Calculations with r2SCAN in the unnamed code were used to find the biaxial strain in the (100) plane at which Si3GeSeN4O (P1) has a density of 3.845 g/cm³, within 0.009 g/cm³. Only the settings -1.5, -0.75, 0, +0.75 and +1.5 % can be computed.

At +1.5 %, the first calculation gave 3.828 g/cm³.

So far the result is too low. It is known that stretching a crystal usually lowers its density. The search therefore moves to 0 %. There the value is 3.922 g/cm³.

The target falls between the values at 0 % and +1.5 %. A run at the intermediate setting +0.75 % gave 3.875 g/cm³.

No available setting meets the tolerance. The results for +0.75 % and +1.5 %, two adjacent settings, lie on either side of 3.845 g/cm³. The better of these is +1.5 %, giving 3.828 g/cm³. Interpolating linearly between them, the target would be reached at about +1.23 %.